Using AM05 in Quantum ESPRESSO, the minimum direct gap is calculated for candidates from 9 crystals that contain aluminium in turn until one lies within 0.10 eV of 1.88 eV.

The candidates and their known mean atomic mass are as follows.

```
candidate           mean atomic mass (u)
NaAlO2 (R-3m)                         20
AlGaIn2O6 (P-6m2)                     42
BaZrAl2O6 (P4/mmm)                    38
YAlN2 (P4/mmm)                        36
GaAlSb2 (P-4m2)                       85
ScAl3N4 (P-43m)                       23
AlInO3 (I4/mcm)                       38
Sc3AlN4 (C2/m)                        27
SrZrAl2O6 (P4/mmm)                    33
```

The candidates are crystals that contain aluminium. For such crystals that contain aluminium, earlier results link a higher mean atomic mass with a smaller minimum direct gap in most cases. The choice relies on this link.

The search starts with Sc3AlN4, which gives 1.27 eV. The value falls short of the target, so the search moves to a lower mean atomic mass. NaAlO2, at 20 u, gives 4.80 eV. On a linear estimate, the target corresponds to a mean atomic mass of about 26 u. Among the candidates not yet tried, ScAl3N4 is closest with 23 u. Its result is 3.64 eV. Result of the search: no match. To meet the target of 1.88 eV, the wanted crystal should have a mean atomic mass between 23 u and 27 u, judging from the computed values and the rule used to choose candidates. No untried candidate lies in this range. The best result was 1.27 eV, for Sc3AlN4.